Goal: a uniaxial stress of -1.7 GPa for TaS2 (CdI2 type), within 0.2 GPa, by choosing the strain along [1-100] under uniaxial stress. Method: PBE+D3(BJ), run in the unnamed plane-wave code. Runs are available only at -1, -0.5, +0.5 and +1 %.

The first run, at +0.5 %, gives 0.8 GPa. So far the value is too high. We know that more stretching needs more tensile stress. The search therefore moves to -1 %. The result is -1.8 GPa. This meets the target within the tolerance. The search took two runs. To hit exactly -1.7 GPa, interpolation suggests a setting of about -0.942 %.